Using MACE with MACE-MPA-0, we vary the pressure for ScBP2 (P-3m1) until its lattice parameter c comes to 12.78 Å, within 0.01 Å. Runs are possible only at 0, 2.5, 5 and 7.5 GPa, so the answer is limited to these settings.

At 0 GPa, the first result is 12.81 Å.

The value so far is too high. Since pressure usually shortens the lattice parameters, the next run moves to 2.5 GPa. It gives 12.76 Å.

Between the neighbouring settings 0 GPa and 2.5 GPa, the result passes 12.78 Å, but neither setting lands within the tolerance. The best available is 2.5 GPa, which gives 12.76 Å. Interpolating linearly between the two results gives an estimate of about 1.5 GPa.